Which of 11 crystals that contain indium has an effective hole mass of 0.449 mₑ, within 0.050 mₑ? To answer this, we run PBEsol calculations in VASP 6.6.1, one candidate at a time. Earlier calculations supply the minimum direct gap for all candidates, and I list them here.

| candidate | minimum direct gap (eV) |
|---|---|
| Al5InAs6 (P31m) | 1.46 |
| Sc2AlInO6 (P-6m2) | 2.72 |
| Al5InSb6 (Pm) | 1.05 |
| Sc4In3N7 (Cm) | 1.71 |
| TaInSn2O6 (Fm-3m) | 1.86 |
| Li2InBiS4 (C2/m) | 1.98 |
| ZnInPS (R3m) | 0.70 |
| YAl2InN4 (P-42m) | 1.85 |
| Al3InSb3As (Cm) | 0.32 |
| ZnIn2O4 (Pnma) | 0.75 |
| Al2InAs3 (C222) | 1.05 |

Among crystals that contain indium, a larger minimum direct gap mostly goes with a larger effective hole mass, according to earlier results. This guides which candidate I pick next.

We start with Al2InAs3, whose effective hole mass comes out at 0.174 mₑ.

Because the result is too low, we move to a larger minimum direct gap and choose Al5InAs6 (1.46 eV). Its result is 0.242 mₑ.

Drawing a straight line through the last two points, we find the target at a minimum direct gap of roughly 2.71 eV. We choose Sc2AlInO6, whose minimum direct gap of 2.72 eV lies closest, and obtain 1.278 mₑ.

A linear estimate from the last two results points to a minimum direct gap of about 1.71 eV. Sc4In3N7 comes closest among those left, with 1.71 eV, and gives 0.477 mₑ.

The search stops here, after four runs, because this crystal meets the target closely enough.